Runs with PBEsol in VASP 6.6.1 are used to find the share of Zn replaced by Cd that brings the mean nearest-neighbour distance of MgZn3O4 (Amm2) to 2.036 Å, within 0.006 Å. Calculations are available only at 0, 33.3, 66.7 and 100 %.

The search starts at 0 %, which gives 1.969 Å. Too low at the end of the range: the first run leaves only one side to search. Running 33.3 % next gives 1.993 Å. A linear estimate from the last two runs puts the target near 93 %. The closest available setting is 100 %, which gives 2.084 Å. A straight line through the last two runs reaches the target at about 65 %. The nearest available setting, 66.7 %, gives 2.034 Å. That lies close enough to the target of 2.036 Å, and the search stops here.